At which biaxial strain in the (100) plane does the volume per atom of Mg2AlCuSe4 (I-42m) reach 23.1 Å³, within 0.1 Å³? Calculations with PBEsol in the unnamed plane-wave code answer this. Runs are possible at -3, -1.5, 0, +1.5 and +3 %, and not at any setting in between.

At 0 %, the first run yields 23.6 Å³. Here the value is too high, and stretching a crystal usually gives it more volume. This points to -3 % as the next setting, which yields 23.1 Å³. This is within the tolerance of the target, so the search ends after two runs.